At which share of Br replaced by Cl does the band gap of CsPbBr3 (cubic perovskite) reach 1.98 eV, within 0.01 eV? Calculations with r2SCAN in GPAW 26.7.0 answer this. The available settings are 0, 16.7, 50, 83.3 and 100 %. No others can be used.

A first run at 16.7 % gives 2.01 eV.

The result exceeds the target. We need a second point to find the direction. At 50 % we get 2.05 eV.

The value moved away from the target. We try the other direction, at 0 %. It yields 1.98 eV.

This meets the target of 1.98 eV within the tolerance. The search ends after three runs.